Selecting from crystals of two elements by elastic constant C11

This search covers 14 crystals of two elements, and the aim is an elastic constant C11 of 454.35 GPa within 10.00 GPa. Candidates are calculated one by one with r2SCAN in VASP 6.6.1.

From earlier calculations, the volumes per atom of the candidates are as follows.

```
candidate,structure,volume per atom (Å³)
TiFe,CsCl type,12.694
SiSn,R-3m,27.082
BSb,zinc blende,18.158
CoNi,P4/mmm,10.621
PtAs2,Pa-3,18.080
ScIr3,Cu3Au type,15.137
LuH2,fluorite,10.349
ZnSe,zinc blende,22.725
MnS,rock salt,17.800
GaNi,CsCl type,11.907
WN2,P6_3/mmc,9.508
MgGa3,Cu3Au type,17.824
Mg3As2,P-3m1,21.106
SiSn3,P-4m2,31.163
```

Among crystals of two elements, a larger volume per atom has mostly gone with a lower elastic constant C11 in earlier results. The choice of candidates follows this trend.

First in line is TiFe, whose elastic constant C11 is 420.62 GPa. This is too low, so a crystal with a smaller volume per atom is next: CoNi, with 10.621 Å³. It gives 452.81 GPa. With 452.81 GPa, CoNi meets the target of 454.35 GPa, after two runs.